To find which of 12 crystals of space group R-3m has an elastic constant C11 of 80.6 GPa within 4.0 GPa, candidates are calculated singly with PBE+D3 in CP2K.

Earlier calculations provide the mean nearest-neighbour distance of all candidates. They are listed here.

| candidate | mean nearest-neighbour distance (Å) |
|---|---|
| LiSbS2 | 2.709 |
| Bi2Se3 | 2.927 |
| CsRbBr2 | 3.603 |
| Cd | 2.995 |
| Sr2Zn4InTl | 3.086 |
| Lu2BiAs | 2.916 |
| BP | 1.860 |
| CsRbH2 | 3.075 |
| LiAgF2 | 2.044 |
| LiSbSe2 | 2.826 |
| Sb2Se3 | 2.864 |
| Al2TeSe2 | 2.581 |

For crystals of space group R-3m, earlier results link the mean nearest-neighbour distance to the elastic constant C11: where the mean nearest-neighbour distance is larger, the elastic constant C11 is mostly lower. The choice of candidates follows this.

A first calculation for Al2TeSe2 yields 116.1 GPa.

Too high, so the search moves to a larger mean nearest-neighbour distance. LiSbSe2, with 2.826 Å, gives 90.0 GPa.

A linear estimate from the last two results gives a mean nearest-neighbour distance of about 2.914 Å. Of the remaining candidates, Lu2BiAs (2.916 Å) is closest. It yields 118.1 GPa.

With Lu2BiAs, the result moves the wrong way despite the rule of thumb, so the mean nearest-neighbour distance does not explain everything. The search proceeds. With the value too high, the next candidate is Sr2Zn4InTl, with a larger mean nearest-neighbour distance (3.086 Å). It yields 54.3 GPa.

Linear estimation places the target at a mean nearest-neighbour distance near 3.016 Å. Among the candidates left, Cd lies nearest, at 2.995 Å, and its result is 65.8 GPa.

With the value too low, the next candidate is Bi2Se3, with a smaller mean nearest-neighbour distance (2.927 Å). It yields 84.1 GPa.

The search ends with this crystal, which meets the target of 80.6 GPa after six runs.